For KNaZn2F6 (Fm-3m), we search for the pressure at which the density equals 4.01 g/cm³ within 0.02 g/cm³. All runs use PBE in GPAW 26.7.0. Only 0, 3, 6, 9 and 12 GPa are available as settings for the runs.

The search begins at 0 GPa, which gives 3.73 g/cm³. The current result is too low. We use the fact that pressure raises the density and choose 3 GPa as the next setting. This run gives 3.87 g/cm³.

The last two runs, joined by a straight line, reach the target near 6.0 GPa. The run at 6 GPa, the nearest setting, returns 4.00 g/cm³. The result meets the target 4.01 g/cm³ within the tolerance, and we stop here after three runs.